Here the target is an effective hole mass of 1.13 mₑ for NaCl (rock salt), within 0.02 mₑ, and the quantity we vary is the share of Cl replaced by Br. Calculations are done with PBE in CP2K. Before the calculations, all structures were relaxed with a different method, PBEsol. Keep in mind that calculations are available only at 0, 25, 50, 75 and 100 %, so the answer has to be one of these settings.

At 25 %, the first calculation yields 1.19 mₑ. Since the result lies above the target and a single run shows no trend, we add a run at 0 %. It gives 1.29 mₑ. From the last two runs, a linear estimate gives roughly 40 %. The closest available choice is 50 %, where we find 1.10 mₑ. The search ends without a match. The neighbouring settings 25 % and 50 % give results on either side of 1.13 mₑ, and both fall outside the tolerance. Of the two, 50 % comes closest, at 1.10 mₑ. Interpolating linearly between them puts the target at about 42 %.